At which thickness of a film with (10-10) faces does the minimum direct gap of ZnS (wurtzite) come to 3.586 eV within 0.005 eV? This was determined from a series of HSE06@PBE calculations performed with GPAW. All calculations used structures that had been relaxed beforehand with PBEsol. Runs are available at 6.6, 9.8, 13.1 and 16.4 Å and at no other settings.

At 13.1 Å, the calculated value is 3.489 eV.

The value falls short of the target. To establish the direction of change, we ran a second calculation at 9.8 Å, which yields 3.517 eV.

The previous step fell short of the target while moving the right way. The next setting, 6.6 Å, gives 3.586 eV.

With the target of 3.586 eV now matched within the tolerance, the search ends after three runs.